**Finding the strain along [0001] under uniaxial stress at which MgZnO2 (R-3m) reaches a target density**

We sought the strain along [0001] under uniaxial stress at which the density of MgZnO2 (R-3m) reaches 5.06 g/cm³, within 0.01 g/cm³, using MACE-MPA-0 calculations in MACE. Only the settings 0, +1.5, +3 and +4.5 % are accessible in the present set of runs.

Our initial setting of +3 % gives 5.02 g/cm³. At this stage the result was too low. It is known that stretching a crystal usually lowers its density, so +1.5 % was chosen next, giving 5.06 g/cm³. The result agrees with the target of 5.06 g/cm³ within the tolerance, so the search stopped here.